Finding the biaxial strain in the (001) plane that gives MnBiS2Cl (C2/m) a chosen density

Our task is to find the biaxial strain in the (001) plane for which the density of MnBiS2Cl (C2/m) comes to 5.46 g/cm³, allowing a deviation of 0.01 g/cm³. The calculations are done with PBEsol in SIESTA. Runs were not possible at arbitrary settings. We could use 0, +1, +2 and +3 % and no others.

The first run, at 0 %, gives 5.53 g/cm³. The result so far is too high. Since stretching a crystal usually lowers its density, the next setting should lie on the side that corrects this, so we ran +2 %, which gave 5.39 g/cm³. Assuming the result changes linearly through the last two runs, the target lies at about +1.0 %. Using the nearest possible setting, +1 %, we obtain 5.46 g/cm³. This meets the target within the tolerance, and the search stops here. All together, three runs were made.